The goal is a mean nearest-neighbour distance of 2.1368 Å, within 0.0200 Å. There are 12 crystals of space group I4mm to choose from, and each is calculated with LAK in VASP 6.6.1 only when needed. Known in advance is the mean atomic mass of each candidate, as listed here:

```
candidate      mean atomic mass (u)
ZrSnPb2O6                      72.0
Ti7C3N4                        30.5
SrPtGe3                       100.1
CaFe2AsP                       51.5
TiTaCu2Ag                      92.8
Ti3NbMoN5                      40.2
WSiGe                          94.9
TiCu2AgW                       93.3
CrAlMo                         58.3
VAlMo                          58.0
SrPtSi3                        73.4
Hf2TiSnPb4O12                  77.2
```

Earlier results for crystals of space group I4mm show that those with a higher mean atomic mass mostly have a larger mean nearest-neighbour distance, and this guides the choice.

First, WSiGe is calculated, giving 2.6256 Å. Too high. A lower mean atomic mass is needed, so CaFe2AsP (51.5 u) is next, giving 2.3999 Å. With the value above the target, Ti7C3N4 is chosen for its lower mean atomic mass of 30.5 u. It yields 2.1383 Å. Since the result lies within the tolerance, the search is over and this crystal is the one sought.